The aim is to find the thickness of a film with (0001) faces at which the density of states near the Fermi level of Ti (hcp) reaches 1.358 states/eV per atom, within 0.007 states/eV per atom. Calculations with LDA in VASP 6.6.1 are used to answer this. Calculations are available only at the settings 6.8, 11.3, 15.8 and 20.4 Å.

Starting at 20.4 Å, the calculation produces 1.299 states/eV per atom. The result of the first run, made at an end of the range, is too low. Only settings on one side are left, and 15.8 Å comes next, giving 1.343 states/eV per atom. Since the previous step was in the right direction but too short, the search goes further, to 6.8 Å, where the result is 1.949 states/eV per atom. The target lies between the results at 6.8 Å and 15.8 Å, so the next run is made at 11.3 Å, between the two. It gives 1.360 states/eV per atom. This meets the target of 1.358 states/eV per atom within the tolerance, and the search concludes after four runs.